This memo describes a search among 15 crystals that contain chromium for one with an elastic constant C11 of 371.6 GPa, within 20.0 GPa. Candidates are calculated one by one with PET-OMat-S in UPET. The candidates and their mean nearest-neighbour distance, as obtained in earlier calculations, are listed in the table below.

```
candidate           mean nearest-neighbour distance (Å)
Cr3Mo3Ge2 (R32)                                    2.45
CrNi4 (I4/m)                                       2.46
HfCrW2N2 (P4mm)                                    2.14
CrAgTe2 (P-3m1)                                    2.84
VCrBi2 (P-3m1)                                     2.85
CrMoCN (R3m)                                       2.04
TaCrN2 (P-6m2)                                     2.12
CrNiAs2 (P-3m1)                                    2.46
TaCrN2 (P-6)                                       1.99
Zr4NbCrN6 (P-3m1)                                  2.23
Ba2CeCrS6 (P4/mmm)                                 2.64
CrFeO3 (R32)                                       2.00
NbCr2WN2 (P4mm)                                    2.07
ZrHfTi2Cr8 (P3m1)                                  2.57
CsYCr2O6 (P4/mmm)                                  2.09
```

The selection relies on a trend seen in earlier results for crystals that contain chromium: those with a larger mean nearest-neighbour distance mostly have a lower elastic constant C11. A first calculation, for TaCrN2 (P-6m2), gives 501.0 GPa. To lower the result, the next crystal has a larger mean nearest-neighbour distance: Cr3Mo3Ge2, at 2.45 Å. Its calculation gives 372.2 GPa. This crystal matches the target of 371.6 GPa within the tolerance. The search ends after two runs.